**Identification of a crystal with a specified elastic constant C11 among crystals that contain lead**

From a set of 13 crystals that contain lead, a crystal with an elastic constant C11 of 261.2 GPa, allowing a deviation of 8.0 GPa, is to be found. Each candidate is calculated individually in MACE at the MACE-MPA-0 level.

Earlier calculations provide the volume per atom for each candidate. These values are collected below.

| candidate | structure | volume per atom (Å³) |
|---|---|---|
| GePb4C3 | P-43m | 22.1 |
| LiSnPb | P6_3/mmc | 27.0 |
| SrPb3 | Cu3Au type | 32.1 |
| LiPb2BiO6 | R3 | 14.4 |
| Ag2SnPbO4 | P-6m2 | 17.5 |
| BaSn2PbO6 | P4/mmm | 14.3 |
| SnPb3C4 | P3m1 | 18.3 |
| Ba3PbS4 | Pm-3m | 32.0 |
| LaTiPb | P6_3/mmc | 25.8 |
| SrGe2PbO6 | Fm-3m | 11.8 |
| SrZr2PbO6 | Fm-3m | 14.8 |
| CaGe2PbO6 | Fm-3m | 11.5 |
| ZnPb2Se3 | I4/mmm | 28.5 |

The choice of candidates is guided by earlier results for crystals that contain lead, in which a larger volume per atom mostly goes with a lower elastic constant C11.

1. For GePb4C3, the first candidate, the calculated elastic constant C11 is 85.4 GPa.
2. A smaller volume per atom is sought in the next candidate because the last result lies below the target. This leads to SrGe2PbO6, with 11.8 Å³, which gives 252.5 GPa.
3. This result is below the target, so a crystal with a smaller volume per atom is taken next: CaGe2PbO6, whose volume per atom is 11.5 Å³. It gives 257.5 GPa.

With this result inside the tolerance, the crystal is identified as the one sought, after three runs.